Screening crystals of 5 elements for a specified formation energy

Sought: one of 15 crystals of 5 elements with a formation energy of -0.972 eV/atom, within 0.100 eV/atom. Candidates are calculated one at a time with PBEsol in CP2K. For each candidate, the mean nearest-neighbour distance from earlier calculations is:

```
candidate,structure,mean nearest-neighbour distance (Å)
GaInAg2TeSe3,P1,2.54
Li6Zn2Pt6GeSn,Fmm2,2.61
Li2ZnSiSe2S2,C2,2.28
Cd2SiGeAs2P2,C2,2.39
Co2Pd2BiSbAs2,Pmm2,2.52
BaSrCa2Nb2O9,P-3m1,2.11
Ba3SrTaNbO9,P3m1,2.17
BaSr2Ti2SnO9,P3m1,2.13
In6SbAsP2N2,P3m1,2.40
AlGaIn2S5O,Cm,2.28
TiSn3TeSe3S4,Cm,2.58
SrCaTaGaO6,I-4,2.08
CsPTeH2O3,Cm,1.61
LiCuHgPbTe4,I-4,2.67
CoNi4Pt2RuSi8,Cm,2.32
```

For crystals of 5 elements, earlier results link a larger mean nearest-neighbour distance to a higher formation energy in most cases. The choice follows this rule. Starting with SrCaTaGaO6 gives a formation energy of -2.895 eV/atom. The value falls short of the target, so the next candidate has a larger mean nearest-neighbour distance. GaInAg2TeSe3, at 2.54 Å, gives -0.329 eV/atom. Following a linear estimate, the target should lie at a mean nearest-neighbour distance of about 2.42 Å. No remaining crystal is closer to this than In6SbAsP2N2, at 2.40 Å. Its result is 0.113 eV/atom. The rule of thumb fails for In6SbAsP2N2, whose result lies further from the target. The mean nearest-neighbour distance is not the only factor. To lower the result, we select BaSr2Ti2SnO9, with a smaller mean nearest-neighbour distance of 2.13 Å. Its value is -2.882 eV/atom. The result lies below the target, so CoNi4Pt2RuSi8 is tried next, as its mean nearest-neighbour distance is larger (2.32 Å). It gives -0.596 eV/atom. Too high. Next is a crystal with a smaller mean nearest-neighbour distance: Li2ZnSiSe2S2, at 2.28 Å. It gives -0.903 eV/atom. That is close enough to the target, and this crystal is the one looked for.